## Searching crystals of three elements for a wanted density

Using r2SCAN in the unnamed code, we calculate the density of 12 crystals of three elements, one at a time, until we find one at 4.915 g/cm³ within 0.300 g/cm³.

The following table gives the known mean atomic mass for every candidate.

| candidate | structure | mean atomic mass (u) |
|---|---|---|
| TaAl3Ni2 | P4/mmm | 63.21 |
| TaZn2N3 | C2/m | 58.96 |
| SiSn2C | R3m | 69.38 |
| SnSiO4 | P-6m2 | 35.13 |
| Ti3Al2Mo | P-3m1 | 48.92 |
| SiSn2Pb | P2_1/m | 118.18 |
| Lu2AlSi2 | Immm | 86.62 |
| Zr3W3C5 | Cm | 80.48 |
| TiAlC2 | P4/mmm | 24.72 |
| ZrSiO4 | P-3m1 | 30.55 |
| CuAg11Sn4 | Fmm2 | 107.81 |
| TaNbS5 | P2/m | 62.02 |

When choosing among crystals of three elements, it helps that a higher mean atomic mass has mostly gone with a higher density in earlier results for such crystals. We let this guide the search.

1. Starting with TaAl3Ni2, we find a density of 7.901 g/cm³.
2. We are too high, which points to a crystal with a lower mean atomic mass. With 30.55 u, ZrSiO4 fits, and it gives 2.263 g/cm³.
3. Drawing a straight line through the last two results, we expect the target near a mean atomic mass of 45.91 u. The closest remaining candidate is Ti3Al2Mo, at 48.92 u, which gives 5.097 g/cm³.

So this crystal is the one we were searching for, and we can stop here.